Target: a mean nearest-neighbour distance of 2.592 Å for CsRbLi4Cl6 (C2/m), within 0.001 Å. Variable: biaxial strain in the (001) plane. Method: PBE in VASP. The settings at which a run can be performed are -1, -0.5, 0, +0.5 and +1 %, and no intermediate values are available.

Starting point: 0 %, with a result of 2.584 Å.

+0.5 % is chosen next because the value so far is too low and stretching a crystal usually moves its atoms apart. It gives 2.588 Å.

A straight line through the last two runs reaches the target at about +1.00 %. The nearest available setting is +1 %, which gives 2.593 Å.

This meets the target of 2.592 Å within the tolerance, and the search is complete after three runs.